**Searching among crystals that contain strontium for a prescribed minimum direct gap**

We search 12 crystals that contain strontium for one with a minimum direct gap of 3.5 eV to within 0.1 eV, computing each candidate in turn with HSE06@PBE in GPAW. Before the calculations, each crystal structure was relaxed with PBEsol.

The table lists each candidate with its known mean atomic mass.

```
candidate  structure  mean atomic mass (u)
SrSnF4          R-3m                    47
SrS        rock salt                    60
SrHf2PbO6     P4/mmm                    75
SrCdF4        P4/mmm                    46
BaSrW2O8         I-4                    60
BaSrO2        P4/mmm                    64
SrHf2PbS6       Amm2                    84
SrCaO2         P-6m2                    40
SrLiAlF6        P312                    26
BaSrO2          R-3m                    64
SrSnO3          Imma                    51
SrSnO2        P2_1/m                    60
```

For crystals that contain strontium, a smaller minimum direct gap has mostly been found together with a higher mean atomic mass, and the selection relies on this. First, SrSnO2 is calculated, yielding 2.8 eV. Too low: the next candidate needs a lower mean atomic mass. SrSnO3, at 51 u, yields 3.5 eV. This crystal meets the target of 3.5 eV within the tolerance, so the search stops here.